**YTiO3 (P3m1): finding the pressure that gives the wanted mean nearest-neighbour distance**

This page records a search for the pressure that brings the mean nearest-neighbour distance of YTiO3 (P3m1) to 2.080 Å (tolerance 0.002 Å), using PBE in VASP 6.6.1. The only settings available for runs are 0, 5, 10 and 20 GPa.

The first run, at 0 GPa, gives 2.128 Å. The result so far is too high. Since pressure usually brings the atoms closer together, I moved to 5 GPa, which gives 2.117 Å.

From a linear estimate over the last two runs, the target should be near 21.8 GPa. The nearest setting I can use is 20 GPa: 2.079 Å. That is close enough to 2.080 Å, so I ended the search here.